Using PET-OMAD-S in UPET, we calculate the Debye temperature of 11 crystals that contain vanadium one by one until one reaches 711.9 K, within 20.0 K.

Values of the volume per atom for all candidates, known from earlier calculations, are given here.

\begin{tabular}{lr}
\hline
candidate & volume per atom (Å³) \\
\hline
VWGe2 (Pmm2) & 14.81 \\
VC (rock salt) & 8.72 \\
VW3 (Cmmm) & 15.07 \\
ZrVPd2Si4 (Pmmm) & 14.16 \\
VMo3 (Fm-3m) & 14.70 \\
HfTa2V2C5 (Immm) & 10.35 \\
VW3N4 (P-6m2) & 9.70 \\
VMoC2 (R-3m) & 9.46 \\
TaV5N6 (P-62m) & 8.70 \\
ScVNO (R3m) & 9.68 \\
Sr3Ca3V4O14 (Cmmm) & 11.63 \\
\hline
\end{tabular}

Earlier data on crystals that contain vanadium show a tendency that helps here. Those with a larger volume per atom mostly have a lower Debye temperature, and the next candidate is chosen accordingly.

For TaV5N6, the first candidate, the calculated Debye temperature is 773.6 K.

That is too high, so the next candidate has a larger volume per atom: VMoC2, with 9.46 Å³. It gives 705.3 K.

That is within the tolerance of the target, and this crystal is the one we wanted.